Which of 13 crystals that contain lithium reaches a minimum direct gap of 4.06 eV, within 0.20 eV? We answer by computing candidates in turn with HSE06 in the unnamed code. The geometries come from an earlier relaxation with PBEsol.

The mean atomic mass is already known for every candidate, as listed below.

```
candidate,structure,mean atomic mass (u)
LiCuIBr,P3m1,69.32
LiScS2,R-3m,29.00
Li3Ag5O4,C2/m,52.01
LiAlCo4Se8,F-43m,64.39
Li2NiO2,Immm,20.91
KNa2LiO2,I4mm,20.67
LiBiO3,P2_1/c,52.78
Li3VO4,Pmn2_1,16.97
LiCuBrCl,P3m1,46.46
Li2CO3,C2/m,12.31
Li2TaNbO6,P4/mmm,38.37
LiTaO3,P2_1/c,47.18
NaLi2Sc3N3Cl3,Cm,26.68
```

Earlier results for crystals that contain lithium show that a higher mean atomic mass mostly goes with a smaller minimum direct gap. This trend guides the choice of candidates.

1. The search begins with LiCuIBr. Its minimum direct gap is 3.29 eV.
2. The value lies below the target, so we move to a lower mean atomic mass. LiAlCo4Se8 has 64.39 u and gives 1.74 eV.
3. LiAlCo4Se8 departs from the expected trend. Its result lies further from the target. Other factors besides the mean atomic mass must matter. Since the value is below the target, we try Li2TaNbO6, with a lower mean atomic mass of 38.37 u. This gives 3.47 eV.
4. A linear estimate from the last two results suggests a mean atomic mass near 29.50 u. The closest remaining candidate is LiScS2, with 29.00 u. Its result is 3.64 eV.
5. This falls short of the target. The next candidate has a lower mean atomic mass. We choose Li2NiO2, with 20.91 u, which yields 4.10 eV.

The target, 4.06 eV, is thus met by this crystal. In total the search took five runs.